**Which of the films that contain tungsten has the wanted surface energy**

PET-OMat-S calculations in UPET are used to find, among 10 films that contain tungsten, one with a surface energy of 2.127 J/m². A result within 0.060 J/m² counts as a match. Candidates are calculated one by one. Earlier calculations provide these values of the mean nearest-neighbour distance:

| candidate | crystal structure | film | mean nearest-neighbour distance (Å) |
|---|---|---|---|
| TaWMo(11-20) | P3m1 | 9.1 Å | 2.6634 |
| TaV2W3(010) | Cmmm | 4.4 Å | 2.5657 |
| WMoN2(11-20) | P3m1 | 4.3 Å | 1.9907 |
| WMoSi3Ge(110) | P4mm | 4.6 Å | 2.5293 |
| HfWN2(11-20) | P-6m2 | 5.9 Å | 2.0793 |
| WSi2(101) | I4/mmm | 14.9 Å | 2.5863 |
| HfWN2O2(010) | Pc | 5.0 Å | 1.9279 |
| WP2(010) | Cmc2_1 | 22.3 Å | 2.2811 |
| TaW2Mo(001) | C2/c | 6.8 Å | 2.7002 |
| NbWMo(001) | Cmcm | 11.4 Å | 2.7144 |

Earlier results for films that contain tungsten show that a larger mean nearest-neighbour distance mostly goes with a higher surface energy. This guides the choice of candidates. Starting with HfWN2(11-20) gives 1.939 J/m². Too low. WP2(010) is chosen next for its larger mean nearest-neighbour distance of 2.2811 Å. The result is 1.245 J/m². The run for WP2(010) went the wrong way. The mean nearest-neighbour distance evidently does not settle the outcome by itself. To raise the value, WSi2(101) was calculated next, its mean nearest-neighbour distance being 2.5863 Å and thus larger. The result was 2.093 J/m². The search ends with this crystal, after three runs. Its result is within the tolerance.